The aim here is to find the biaxial strain in the (10-10) plane at which AlAgO2 (R-3m) has a maximum zone-centre phonon frequency without LO shift of 668.45 cm⁻¹, within 2.00 cm⁻¹. The maximum zone-centre phonon frequency without LO shift was calculated with r2SCAN in the unnamed code. Runs could be performed only at 0, +0.8, +1.6 and +2.4 %.

At 0 %, the first calculation yields 712.51 cm⁻¹.

Because the first run was made at an extreme setting and its value came out too high, the search can move in one direction only. With +0.8 %, the result is 697.04 cm⁻¹.

A straight line through the last two runs reaches the target at about +2.28 %. The nearest available setting is +2.4 %, which gives 667.80 cm⁻¹.

The result falls within the tolerance, which completes the search after three runs.